## Finding the biaxial strain in the (0001) plane that gives B2PN (R3m) its wanted in-plane stress

At which biaxial strain in the (0001) plane does the in-plane stress of B2PN (R3m) reach -5.74 GPa, within 1.00 GPa? Calculations with LDA in SIESTA 5.4.2 answer this. Only the settings -2, -1, +1 and +2 % are available for a run, and the search stays within them.

A first run at -2 % returns -11.13 GPa. The current result is too low. Since more stretching needs more tensile stress, the next run moves to -1 %, which gives -5.37 GPa. The search ends here, since the result matches -5.74 GPa within the tolerance. Exactly -5.74 GPa would correspond to about -1.06 %, interpolating between the runs.